**Crystals of three elements: screening for a target maximum zone-centre phonon frequency without LO shift**

Among 8 crystals of three elements, a crystal with a maximum zone-centre phonon frequency without LO shift of 233.0 cm⁻¹ is sought, within a tolerance of 20.0 cm⁻¹. Each candidate is calculated in turn, with MACE-MPA-0+D3(BJ) in MACE 0.3.16.

The mean nearest-neighbour distance of each candidate is known from earlier calculations and is listed below.

\begin{tabular}{lrr}
\hline
candidate & structure & mean nearest-neighbour distance (Å) \\
\hline
Al6Se5S & Cm & 2.408 \\
NbAg3Se4 & P-43m & 2.545 \\
SiPbN2 & P3m1 & 1.891 \\
MgZn5O6 & P31m & 1.982 \\
SrCa2Te3 & P-3m1 & 3.181 \\
YGaO3 & P3m1 & 2.021 \\
VCu3Te4 & P-43m & 2.537 \\
BaZrO3 & cubic perovskite & 2.292 \\
\hline
\end{tabular}

Earlier results for crystals of three elements show that those with a larger mean nearest-neighbour distance mostly have a lower maximum zone-centre phonon frequency without LO shift. This trend guides the choice of candidates here.

1. Starting with SiPbN2, the result was 829.0 cm⁻¹.
2. The result exceeds the target. The next candidate is therefore SrCa2Te3, whose mean nearest-neighbour distance is larger at 3.181 Å. Its result was 211.5 cm⁻¹.
3. As the value is too low, the search moved to a smaller mean nearest-neighbour distance, choosing NbAg3Se4 (2.545 Å). The calculation gave 256.6 cm⁻¹.

The search ends here without a match. On the results so far and the rule that guided the search, the wanted crystal should have a mean nearest-neighbour distance between 2.545 Å and 3.181 Å, yet none of the untried candidates falls in that range. The closest result was that of SrCa2Te3, at 211.5 cm⁻¹.